Aim: the share of B replaced by Cl that brings the density of states near the Fermi level of TaNbB2 (Amm2) to 0.343 states/eV per atom, within 0.010 states/eV per atom. Method: PBE in Quantum ESPRESSO. The geometries had been relaxed with PBEsol before I ran these calculations. The set of settings I can compute is fixed to 0, 7.14, 12.5 and 25 %, and no other setting can be checked.

Run 1 is at 12.5 %. It gives 0.389 states/eV per atom. The value is too high, but I do not yet know the direction. At 25 %, I obtain 0.421 states/eV per atom. That was the wrong direction. Next I take 0 %, on the other side, with a result of 0.217 states/eV per atom. The results at 0 % and 12.5 % bracket the target. Next I take 7.14 %, between the two, with a result of 0.337 states/eV per atom. This is within the tolerance, so I stop here. Interpolating between the runs, I would expect exactly 0.343 states/eV per atom at about 7.76 %.